Searching crystals that contain gallium for a wanted net spin moment per atom

Out of 9 crystals that contain gallium, we want the one with a net spin moment per atom of 1.381 μB, within 0.030 μB. Calculations use LDA in Quantum ESPRESSO and treat one candidate at a time. Each crystal structure was first relaxed with PBEsol, and the calculations started from these geometries.

The table below lists the density of states near the Fermi level for each candidate, taken from earlier calculations.

| candidate | DOS within 0.2 eV of the Fermi level (states/eV per atom) |
|---|---|
| GaFe2Au (Heusler) | 0.97 |
| MnGa2SiO6 (P-6m2) | 0.18 |
| V2AlGaO6 (R3) | 0.59 |
| GaFe3C (Pm-3m) | 1.03 |
| GaCo2NiN (P4/mmm) | 0.75 |
| GaFe (P2_13) | 0.89 |
| La2MnGa6 (Fm-3m) | 0.35 |
| GaFe2Co (Heusler) | 1.20 |
| Mn2GaNiN (P4/mmm) | 0.59 |

In earlier work on crystals that contain gallium, crystals with a higher density of states near the Fermi level mostly had a larger net spin moment per atom. We rely on this trend, within crystals that contain gallium, to pick the next candidate.

The first candidate is GaFe2Au, and its net spin moment per atom comes out as 1.088 μB. With the value too low, the next choice is GaFe2Co, which has a higher density of states near the Fermi level of 1.20 states/eV per atom and gives 1.363 μB. This crystal matches the target of 1.381 μB, and the search ends after two runs.